Choosing the biaxial strain in the (001) plane for a wanted volume per atom of MgZn3S4 (Pmm2)

Target: a volume per atom of 20.04 Å³ for MgZn3S4 (Pmm2), within 0.02 Å³. The biaxial strain in the (001) plane is varied in LDA runs with SIESTA 5.4.2. Settings are limited to 0, +1, +2 and +3 %.

Starting at 0 % gives 19.79 Å³. Stretching a crystal usually gives it more volume. With the current value too low, the next setting is +1 %, which yields 19.92 Å³. A straight line through the two latest runs hits the target at about +1.9 %. At +2 %, the nearest available setting, the result is 20.04 Å³. The result is within tolerance, which ends the search after three runs.

All runs described above, in the order they were made:

| strain (%) | volume per atom (Å³) |
|---|---|
| 0 | 19.79 |
| 1 | 19.92 |
| 2 | 20.04 |